# Picking from crystals of three elements by band gap

Here the task is to find, among 13 crystals of three elements, a crystal whose band gap is 1.65 eV, with a tolerance of 0.10 eV. Each candidate is calculated separately with PBEsol, running Quantum ESPRESSO. Earlier calculations give me the formation energy for each candidate, as follows.

```
candidate     structure  formation energy (eV/atom)
ZrTi2N3            Immm                       -1.91
ZrPdSn     half-Heusler                       -0.84
Ti2AlSn        P6_3/mmc                       -0.21
VCu3Te4           P-43m                       -0.17
Al2In5Sb7           R3m                       -0.08
Al5CoNi4         P4/mmm                       -0.64
Ca3ZnO4           Pm-3m                       -2.58
Ca2AsCl            P3m1                       -1.66
Hf2AgN3            R-3m                       -1.32
Mg2GeO4          spinel                       -2.42
KAgTe            P4/nmm                       -0.59
Li2HfF6           P-31m                       -3.49
Sn3PbO8            Cmmm                       -1.53
```

Within crystals of three elements, earlier results point to a trend: the formation energy and the band gap mostly move in opposite directions. I choose the next candidate with this in mind. I start with Mg2GeO4, whose band gap comes out at 3.24 eV. Too high, then. I move to Ca2AsCl, whose formation energy is higher at -1.66 eV/atom, and get 1.68 eV. This is close enough to the target of 1.65 eV, so I stop here with this crystal after two runs.